Take PbGeO3 (cubic perovskite). Which strain along [001] under uniaxial stress gives it a transverse strain of -0.41 %, to within 0.06 %? We'll find out by running PBEsol in ABINIT 10.8.3. Runs are possible at -2, -1, +1 and +2 %. That's the full list.

At +2 %, the result is -0.59 %. That's our starting point.

So far the value is too low. We know that a crystal that is stretched in one direction usually shrinks across it. So the next setting is -1 %. It gives 0.33 %.

Put a straight line through those two points. The target sits at roughly +1.4 %. We run +1 %, the nearest setting, and get -0.30 %.

No setting hits the target. -0.41 % falls between the results of +1 % and +2 %, which are neighbours. Both miss the tolerance. +1 % comes closest, at -0.30 %. Drawing a line between them, we would hit the target near +1.4 %.